# Search among films that contain silver for a chosen ionisation energy

The target is an ionisation energy of 5.946 eV, with a tolerance of 0.040 eV. The candidates are 9 films that contain silver. The ionisation energy comes from PBE0@PBE calculations in GPAW, one crystal at a time. PBEsol was used for the preceding structure relaxation. Below is the band gap for every candidate. These values were calculated earlier.

| candidate | crystal structure | film | band gap (eV) |
|---|---|---|---|
| AgCl(001) | rock salt | 21.8 Å | 3.17 |
| BaAg2S2(11-20) | P-3m1 | 6.5 Å | 2.91 |
| AgAuI2(11-20) | R3m | 4.6 Å | 3.26 |
| NaAgCl2(001) | – | 11 Å, Na at the surface | 4.02 |
| Li3AgHN(001) | – | 10 Å, Ag at the surface | 2.79 |
| LiAgCl2(11-20) | R-3m | 3.7 Å | 6.13 |
| AgAsO2(001) | C2 | 18.9 Å | 4.24 |
| GaAgSe2(110) | I-42d | 6.3 Å | 2.93 |
| KAgSiO3(001) | C2/c | 7.5 Å | 4.60 |

Earlier data on films that contain silver link the band gap to the ionisation energy. A larger band gap there mostly means a higher ionisation energy. This directs the search.

BaAg2S2(11-20) is calculated first. It gives 5.021 eV.

The value falls short. Moving to a larger band gap, the next candidate is NaAgCl2(001) (4.02 eV). It gives 6.169 eV.

The result is above the target. The next candidate should have a smaller band gap. AgAuI2(11-20), at 3.26 eV, gives 5.939 eV.

This crystal is the match. The search took three runs.